**The pressure required for a chosen lattice parameter a in ZrPtGe (half-Heusler)**

Our task is to locate the pressure that brings the lattice parameter a of ZrPtGe (half-Heusler) to 6.0810 Å, within 0.0030 Å, by means of SCAN calculations in VASP. The search is restricted to the settings at which runs can be performed, namely 0, 2, 4 and 6 GPa.

The first run, at 0 GPa, gives 6.1245 Å.
We know from physics that pressure usually shortens the lattice parameters. With the present value too high, the appropriate next setting is 4 GPa, and the calculation there gives 6.0794 Å.
This value is close enough to 6.0810 Å, and the search is complete after two runs.
For reference, interpolation between the runs gives about 3.86 GPa as the setting for exactly 6.0810 Å.